This search covers 9 silicon-doped crystals. The target substitution energy is 0.494 eV, with a tolerance of 0.100 eV. One candidate at a time is calculated with PBEsol, using the unnamed code. For each candidate, earlier calculations provide the change in volume per atom. The table collects these values.

```
candidate   crystal structure                                                               defect  change in volume (%)
Zr2CN                    R-3m                                           Si-doped, cell of 32 atoms                 2.899
TaGe2                  P6_222                                           Si-doped, cell of 27 atoms                -0.529
NbAl3                  I4/mmm                                           Si-doped, cell of 36 atoms                -0.610
MgScGaSnN4                 Pm  Si-doped, +3.6% biaxial strain in the (100) plane, cell of 32 atoms                 4.360
Ga5Pd                  I4/mcm                                           Si-doped, cell of 24 atoms                -0.374
SnS2                    Fd-3m                                           Si-doped, cell of 24 atoms                -3.023
GaIn3O6                    R3                                           Si-doped, cell of 40 atoms                -1.439
LiC2O2                   C2/m                                           Si-doped, cell of 50 atoms                 1.469
Ga4Sb3As                P-43m                                           Si-doped, cell of 32 atoms                -0.529
```

Earlier results for silicon-doped crystals show a pattern. Those with a larger change in volume per atom mostly have a higher substitution energy. This guides our choice among them.

The first crystal tried is Si-doped NbAl3. The result is 0.142 eV. This result is too low. A crystal with a larger change in volume per atom is tried next. That is Si-doped Ga5Pd, with a change in volume per atom of -0.374 %. It gives 0.531 eV. This value is close enough to 0.494 eV. The search is complete after two runs.